## Films that contain germanium and their electron affinities: finding the one we needed

We had 10 films that contain germanium and wanted one with an electron affinity of 4.23 eV, give or take 0.07 eV. Each candidate took its own PBEsol calculation in VASP, one after the other.

Here is the mean nearest-neighbour distance for each candidate, as known from earlier calculations.

| candidate | crystal structure | film | mean nearest-neighbour distance (Å) |
|---|---|---|---|
| GeSnSb2Te5(010) | Cm | 6.1 Å | 2.7775 |
| GeTe2O6(010) | P2_1/c | 10.3 Å | 1.8959 |
| Mg2Ge(111) | – | 11 Å, Mg at the surface | 2.7176 |
| Ge2SnPb3Te6(110) | – | 10 Å, Ge at the surface | 3.0337 |
| GeSn2N4(010) | P2_1/m | 8.3 Å | 1.9004 |
| SiGeO4(001) | P2_1/c | 9.3 Å | 1.7317 |
| ZrTiSi2Ge2(100) | C2 | 4.4 Å | 2.4901 |
| GeO2(001) | Pbcn | 7.2 Å | 1.7900 |
| ZnGeN2(11-20) | P3m1 | 7.9 Å | 1.8496 |
| SiGe2Pb(11-20) | P3m1 | 8.3 Å | 2.4692 |

Among films that contain germanium, earlier results showed a larger mean nearest-neighbour distance mostly going with a smaller electron affinity, and that guided which candidate we picked.

First up was GeTe2O6(010). Its electron affinity was 4.34 eV. To bring the value down, the next pick had a larger mean nearest-neighbour distance. It was GeSn2N4(010), whose mean nearest-neighbour distance was 1.9004 Å, and the result was 5.60 eV. Against the rule, GeSn2N4(010) ended up further from the target, a reminder that mean nearest-neighbour distance was not everything. We carried on. Since the result was above the target, we moved to a larger mean nearest-neighbour distance and took GeSnSb2Te5(010) (2.7775 Å), which gave 3.77 eV. The linear estimate from the last two results gave a mean nearest-neighbour distance of about 2.5570 Å for the target. Nearest among the rest was ZrTiSi2Ge2(100), at 2.4901 Å, with a result of 4.28 eV. So this crystal was the one, and the search ended.